Matching a wanted effective electron mass across crystals of two elements

Calculations with r2SCAN+D3(BJ) in GPAW 26.7.0, one candidate at a time, look for an effective electron mass of 0.69 mₑ within 0.02 mₑ among 12 crystals of two elements.

Known band gaps of the candidates, taken from earlier calculations, are listed below.

```
candidate     structure  band gap (eV)
HfCl4              P2/c            4.3
RbBr          rock salt            5.0
TeI                C2/m            0.9
Sb2S3              Pnma            1.5
PF5            P6_3/mmc            8.4
CdTe           wurtzite            1.3
CuI              P4/nmm            2.1
Li2Se      antifluorite            3.5
InSe              P-6m2            0.8
HgBr2            Cmc2_1            2.6
BeS         zinc blende            3.6
GeSe2              Ibam            1.2
```

Previous results for crystals of two elements mostly pair a larger band gap with a larger effective electron mass, and candidates are chosen accordingly.

Candidate 1 is RbBr, with an effective electron mass of 0.38 mₑ. Since the result falls short, the next pick has a larger band gap: PF5 at 8.4 eV, yielding 0.69 mₑ. This crystal is the one looked for, and the search ends here.